### Adjustment of biaxial strain in the (100) plane to obtain a prescribed strain normal to the plane for Al5Rh2Ru3 (P4/mmm)

It is to be determined at which biaxial strain in the (100) plane the strain normal to the plane of Al5Rh2Ru3 (P4/mmm) reaches -1.144 %, within 0.200 %. This is answered by calculations with SevenNet-0 in SevenNet 0.13.0. The available settings are limited to -2, -1, +1 and +2 %, and no runs are possible at other values.

At +2 %, a value of -2.128 % is obtained in the first run.

The next setting is +1 %, since the value so far is too low and a crystal that is stretched in a plane usually gets thinner across it. The run with +1 % returns -1.084 %. This result is accepted as within the tolerance, and the search is concluded.